At which biaxial strain in the (111) plane does BaS (rock salt) reach a minimum direct gap of 3.553 eV, within 0.004 eV? We answer that by running G0W0@PBE calculations in VASP 6.6.1. For the structures, we started from ones relaxed with r2SCAN. The runs are limited to -1.5, -0.75, 0, +0.75 and +1.5 %, with nothing in between.

We start at 0 % and get 3.589 eV. We're over the target. To see which way things go, we try −1.5 %, and that gives 3.516 eV. A straight line through the last two runs hits the target at about −0.74 %. The nearest setting we can use is −0.75 %, which gives 3.556 eV. That lands inside the tolerance around the target of 3.553 eV, so we stop.